Calculations with PET-OMat-S, performed in UPET 0.3.1, are used to find the pressure that brings the volume per atom of FeNi5 (P-3m1) to 10.783 Å³ within 0.030 Å³. Runs are possible at 0, 2, 4, 6 and 8 GPa only, and no other settings were considered.

The first calculation, at 8 GPa, gives 10.277 Å³. It is known that pressure lowers the volume per atom. With the value so far too low, 4 GPa was therefore calculated next, giving 10.428 Å³. Although the last step was in the correct direction, it was too small. A run at 2 GPa, further along, yields 10.790 Å³. Since the deviation from 10.783 Å³ is within the tolerance, this setting was accepted and the search was terminated after three runs. The setting that would give exactly 10.783 Å³ is estimated by interpolation to be about 2.04 GPa.